For Ta3NbO10 (Pm), we looked for the strain along [010] under uniaxial stress at which the volume per atom was 14.18 Å³, give or take 0.01 Å³. We ran PBE in VASP at one setting after another. We restricted ourselves to -1, -0.5, 0, +0.5 and +1 %, because no calculations could be carried out at any other setting.

As a starting point we chose 0 %. The result was 14.12 Å³. We were too low at this stage. Since stretching a crystal usually gives it more volume, we moved to +0.5 %, on the side that should correct this. That run gave 14.18 Å³. This was within the tolerance, so the search stopped here.